Screening crystals of space group R-3m by band gap

Goal: among 11 crystals of space group R-3m, find one with a band gap of 8.4 eV, within 0.2 eV. Band gap is calculated one candidate at a time with HSEsol in VASP. The crystal structures used here had been relaxed with PBE.

Mean atomic mass, already available, per candidate:

| candidate | mean atomic mass (u) |
|---|---|
| LiScF4 | 21 |
| ScInN2 | 47 |
| NaYbSe2 | 88 |
| HgSnSe2 | 119 |
| NaYbTe2 | 113 |
| Bi4Te3 | 174 |
| CaMgS2 | 32 |
| NaYbS2 | 65 |
| KYS2 | 48 |
| SnPbSe2 | 121 |
| PbSnS2 | 98 |

Earlier results for crystals of space group R-3m show that a higher mean atomic mass mostly comes with a smaller band gap. This guides the choice of candidate.

Starting point NaYbTe2, result 1.9 eV. This lies below the target. A crystal with a lower mean atomic mass is tried next: LiScF4, at 21 u. The result is 8.3 eV. LiScF4 gives 8.3 eV. Target met after two runs.